Screening films with (111) faces for a target surface energy

The task is to find, among 8 films with (111) faces, a crystal with a surface energy of 1.64 J/m² to within 0.08 J/m². Each candidate is calculated in turn with MACE-MPA-0 in MACE.

Earlier calculations provide the mean nearest-neighbour distance for every candidate, as summarised below.

| candidate | crystal structure | film | mean nearest-neighbour distance (Å) |
|---|---|---|---|
| NbCo3(111) | Cu3Au type | 8.3 Å | 2.51 |
| Ni(111) | fcc | 22.3 Å | 2.49 |
| Ag3Pd(111) | Cu3Au type | 9.4 Å | 2.86 |
| Ti2Ni(111) | antifluorite | 6.8 Å | 2.50 |
| TmMg3(111) | Cu3Au type | 5.4 Å | 3.15 |
| Na2S(111) | antifluorite | 11.3 Å | 2.82 |
| Cs2TeI6(111) | Fm-3m | 20.1 Å | 3.25 |
| AuBi2(111) | fluorite | 16.4 Å | 3.04 |

Earlier results for films with (111) faces show that those with a larger mean nearest-neighbour distance mostly have a lower surface energy, and this guided the choice of candidates. For the first candidate, Cs2TeI6(111), the calculation gives 0.04 J/m². This is too low, so a crystal with a smaller mean nearest-neighbour distance comes next: Na2S(111), whose mean nearest-neighbour distance is 2.82 Å. It gives 0.31 J/m². To raise the result, we choose a crystal with a smaller mean nearest-neighbour distance, Ni(111) at 2.49 Å, which gives 2.61 J/m². To bring the result down, we choose a crystal with a larger mean nearest-neighbour distance, NbCo3(111) at 2.51 Å, which gives 2.23 J/m². After four runs, no untried candidate remains with a mean nearest-neighbour distance between 2.51 Å and 2.82 Å, which is the interval where the results and the guiding rule place the wanted crystal. Of the crystals computed, NbCo3(111) came closest, with 2.23 J/m².